The task is to find, among 12 crystals that contain cobalt, one with a formation energy of 0.18 eV/atom, to within 0.03 eV/atom. Each candidate needs its own optB86b-vdW calculation in VASP 6.6.1. You start from the known mean atomic masses of the candidates, listed below.

| candidate | structure | mean atomic mass (u) |
|---|---|---|
| HfAlCoCu | Pmm2 | 82 |
| TiAlCoCu | Pmm2 | 49 |
| Mn3GaCo3Si | P4mm | 55 |
| Mn3GaCo3Pb | P4mm | 77 |
| Co2P | antifluorite | 50 |
| Fe3CoNi5Pd3 | Pmm2 | 70 |
| MnCo | WC type | 57 |
| Cr2TlCo | Heusler | 92 |
| Co2Ni2Si3Ge | Pm | 49 |
| Fe3CoNi5Pt3 | Pmm2 | 92 |
| CoPt | WC type | 127 |
| CoW2 | Fmmm | 142 |

Earlier results for crystals that contain cobalt show that a higher mean atomic mass mostly goes with a higher formation energy. We use this to choose the next candidate. Mn3GaCo3Si comes first, with a formation energy of -0.17 eV/atom. Too low, so you choose Cr2TlCo, whose mean atomic mass is higher at 92 u. The calculation gives 0.75 eV/atom. From a linear estimate, the target sits at a mean atomic mass of about 69 u. Fe3CoNi5Pd3, with 70 u, is the nearest candidate left and gives -0.03 eV/atom. A straight line through the two latest results reaches the target at a mean atomic mass of about 76 u. The best match left is Mn3GaCo3Pb (77 u), and it yields 0.19 eV/atom. That matches the target of 0.18 eV/atom, and the search ends after four runs.